The task is to pick out, from 10 crystals that contain iodine, one that has a width of the top valence band of 0.6 eV within 0.1 eV. We calculate the width of the top valence band for a single candidate at a time with PBEsol, run in the unnamed code.

Before we start, it helps to look at what earlier calculations tell us. The following table gives the volume per atom for each candidate.

```
candidate          volume per atom (Å³)
KI (rock salt)                     43.0
CuI (zinc blende)                  26.2
KI (zinc blende)                   60.5
KI (NiAs type)                     43.1
SbSI (Pnma)                        29.0
CrI3 (BiI3 type)                   29.8
PbI2 (CdI2 type)                   38.4
Ag3SI (Pm-3m)                      23.1
CdI2 (CdI2 type)                   32.6
TlSnI3 (Cmcm)                      38.4
```

A helpful pattern comes from earlier results for crystals that contain iodine: when the volume per atom is larger, the width of the top valence band is mostly smaller. We use this to decide where to look. The first candidate is CdI2, and the calculation gives a width of the top valence band of 1.5 eV. To bring the value down toward the target, we pick a crystal with a larger volume per atom, namely KI (NiAs type) with 43.1 Å³. It yields 0.6 eV. Since this result falls within the tolerance, we have found the crystal that matches 0.6 eV, after two runs.